## Among crystals that contain barium: a crystal with a target volume per atom

For 8 crystals that contain barium, a volume per atom of 45.928 Å³ is sought, within 0.200 Å³. One candidate at a time is calculated, using r2SCAN in the unnamed plane-wave code.

The mean atomic mass is already known for each candidate. It is listed below.

```
candidate,mean atomic mass (u)
BaTiAl2O6 (R32),33.52
Ba3GaO5 (I4/mcm),62.41
Ba2LuCu3O6 (P4/mmm),61.36
Ba2ZrNbO6 (P4/mmm),55.48
BaRuO3 (cubic perovskite),57.28
Ba2ZrTiO6 (Fm-3m),50.97
Cs2Ba2Br3Cl3 (Pmm2),88.65
Ba2SnPbO6 (P4/mmm),69.66
```

It has been found for crystals that contain barium that, where the mean atomic mass is higher, the volume per atom is mostly larger as well. This guides the search.

1. The first choice is Ba2SnPbO6, with a result of 14.944 Å³.
2. This is too low. So a crystal with a higher mean atomic mass is taken next: Cs2Ba2Br3Cl3, with 88.65 u. It gives 45.895 Å³.

The target of 45.928 Å³ is met by this crystal. The search stops here.